### Setting the Poisson's ratio of Al2AsP (P3m1) by biaxial strain in the (0001) plane

At which biaxial strain in the (0001) plane does the Poisson's ratio of Al2AsP (P3m1) come to 0.2654, within 0.0020? Calculations with PBEsol in Quantum ESPRESSO answer this. The accessible settings are limited to 0, +1.2, +2.4 and +3.6 %.

Starting at 0 %, the calculation gives 0.2786. First run at an extreme setting: value too high. Remaining settings are all on one side. Next run: +2.4 %, result 0.2506.

From a straight line through the two latest results, the target falls at roughly +1.1 %. The closest available setting is +1.2 %. It yields 0.2650. This is within tolerance of the target, and the search ends.